Screening crystals of three elements for a target mean nearest-neighbour distance

The question is which of 10 crystals of three elements reaches a mean nearest-neighbour distance of 2.11 Å, within 0.02 Å. We answer it by calculating one candidate after the other with SevenNet-0 in SevenNet 0.13.0.

Before any calculation, we already know the mean atomic mass of each candidate, as listed below.

| candidate | structure | mean atomic mass (u) |
|---|---|---|
| Y2CdSe4 | P3m1 | 86.59 |
| Si3GeC2 | C2 | 30.15 |
| GaIn3N4 | P3m1 | 58.78 |
| VCo2Ge | Heusler | 60.36 |
| RbIF2 | R-3m | 62.59 |
| TlCuF4 | R-3m | 57.32 |
| Co3SnC | Pm-3m | 61.50 |
| MnFe4Ni11 | Cm | 57.75 |
| HfCoSb | half-Heusler | 119.73 |
| LiCuPt | Imma | 88.52 |

We let earlier results for crystals of three elements guide the choice. In those, a higher mean atomic mass mostly came with a larger mean nearest-neighbour distance.

The search opens with VCo2Ge. Its mean nearest-neighbour distance is 2.50 Å. Too high, then, and so the next candidate should have a lower mean atomic mass. We take Si3GeC2 (30.15 u) and find 1.98 Å. We fall short of the target, so the next candidate is TlCuF4, with a higher mean atomic mass of 57.32 u. Its result is 2.08 Å. Since we are below the target, we choose a crystal with a higher mean atomic mass. GaIn3N4, at 58.78 u, gives 2.10 Å. The search is finished, since this crystal comes close enough to 2.11 Å. It took four runs.